Finding a target formation energy among crystals of space group I-4m2

This memo tracks a search through 13 crystals of space group I-4m2 for a formation energy of -0.536 eV/atom, within 0.100 eV/atom. Each candidate is run separately with SevenNet-l3i5 in SevenNet 0.13.0. For each candidate, the volume per atom from earlier calculations is listed below.

```
candidate	volume per atom (Å³)
Cd2HgSe2S	28.98
HfSi2SnO8	11.00
LuTaSi2O8	11.01
CdHg4Te5	36.85
Zn3Te2S	26.30
AlCu2IN2	13.77
Sc3Ti2N3O4	11.43
Al5Sb3As2	27.82
Al3P2N	16.35
MgHg2Te2Se	34.11
Hf2SiSnO8	12.19
Hf2NbAlN4	10.98
Si9Sn	21.78
```

Among crystals of space group I-4m2, those with a larger volume per atom mostly have a higher formation energy as well, judging by earlier results. That shapes which candidate we try.

1. Starting with Sc3Ti2N3O4, we get a formation energy of -2.200 eV/atom.
2. That is too low, so we move to a crystal with a larger volume per atom: Zn3Te2S, at 26.30 Å³. It gives -0.549 eV/atom.

That matches the target of -0.536 eV/atom, and the search ends with this crystal.